This search covers 12 crystals that contain tantalum. It looks for a density of states near the Fermi level of 0.306 states/eV per atom, within 0.010 states/eV per atom. Each run is a PBEsol calculation in VASP for a single candidate.

The following table gives the volume per atom of the candidates. These values come from earlier calculations.

| candidate | structure | volume per atom (Å³) |
|---|---|---|
| TaW3 | Ama2 | 16.266 |
| ZrTa | CsCl type | 19.593 |
| TiTaSi2 | P4/mmm | 16.335 |
| Ti2TaC2N | I4mm | 10.128 |
| TaWMo3P5 | P3m1 | 14.426 |
| TaSi3Ge4 | P-4m2 | 22.127 |
| Ti2TaVSi4 | Pmmm | 14.093 |
| Ta2Nb3N5 | R-3m | 10.507 |
| HfTaC2 | P4/nmm | 11.533 |
| Ta3MoC2 | P3m1 | 13.282 |
| K2TaBiO6 | P4/mmm | 13.639 |
| TaNbC2 | P-4m2 | 13.795 |

Guide for the search: earlier results for crystals that contain tantalum. In these, the density of states near the Fermi level is mostly higher where the volume per atom is larger.

1. HfTaC2 is calculated first. It gives 0.264 states/eV per atom.
2. Too low. The next pick is Ta3MoC2, whose volume per atom is larger, at 13.282 Å³. It gives 0.303 states/eV per atom.

The tolerance is met. This crystal is the result of the search.